Using PBE in CP2K 2026.2, we look for the pressure that brings the mean nearest-neighbour distance of BaSrO2 (P4/mmm) to 2.6180 Å, within 0.0050 Å. Now, runs can be done at 0, 3, 6 and 12 GPa, but not at any other setting.

Beginning at 0 GPa, the result is 2.7268 Å. The value so far is too high, and since pressure usually brings the atoms closer together, the next setting to try is 6 GPa, which gives 2.6652 Å. The linear estimate from the last two runs is about 10.6 GPa. We take 12 GPa, as close as we can get, which gives 2.6185 Å. So we have hit the target of 2.6180 Å within the tolerance, and it took three runs in total.

Putting it all in one place, the table shows the runs from above in the same order as they were carried out.

```json
[
  {"pressure (GPa)": 0, "mean nearest-neighbour distance (Å)": 2.7268},
  {"pressure (GPa)": 6, "mean nearest-neighbour distance (Å)": 2.6652},
  {"pressure (GPa)": 12, "mean nearest-neighbour distance (Å)": 2.6185}
]
```